### Finding the biaxial strain in the (010) plane that gives AlGa2P3 (C222) a target in-plane stress

At what biaxial strain in the (010) plane does the in-plane stress of AlGa2P3 (C222) reach -4.14 GPa, to within 0.40 GPa? This is answered with a series of PBE calculations in VASP 6.6.1. Only the settings -3, -1.5, +1.5 and +3 % are available for runs in this workflow.

The search begins with a run at +1.5 %. The result is 1.87 GPa.

Because more stretching needs more tensile stress and the current value is too high, the workflow selects -1.5 % as the next setting. It returns -2.10 GPa.

Drawing a straight line through the two most recent points suggests about -3.0 %. The closest setting that can be used is -3 %, yielding -4.37 GPa.

That is within the tolerance of the target value, and no further runs are needed.